Among 12 elemental crystals, I want one whose bulk modulus is 206 GPa, within 10 GPa. I run SCAN in VASP 6.6.1, one candidate after another. Each candidate's volume per atom, taken from earlier calculations, is shown below.

| candidate | structure | volume per atom (Å³) |
|---|---|---|
| Bi | Pm-3m | 33.784 |
| Ir | fcc | 13.582 |
| Sn | diamond | 35.244 |
| Fe | fcc | 9.838 |
| Ta | bcc | 17.513 |
| Ag | fcc | 16.943 |
| V | bcc | 13.160 |
| Cu | fcc | 11.268 |
| Au | fcc | 17.080 |
| Ge | Pm-3m | 19.196 |
| Pt | fcc | 14.787 |
| Sb | Pm-3m | 29.191 |

For elemental crystals, I know from earlier results that the bulk modulus is mostly lower when the volume per atom is larger. I pick candidates accordingly. First candidate: Sn. Result: 42 GPa. Too low a result was obtained, and the next candidate, Ge, was picked for its smaller volume per atom of 19.196 Å³. Its result is 79 GPa. That is below the target. Next is Fe, with a smaller volume per atom of 9.838 Å³. Result: 352 GPa. A linear estimate gives a volume per atom of about 14.843 Å³. Among the remaining candidates, Pt is closest with 14.787 Å³. It gives 295 GPa. The result is above the target, so the next pick has a larger volume per atom. That is Ta, with 17.513 Å³, and it gives 212 GPa. So this is the one, and I stop here.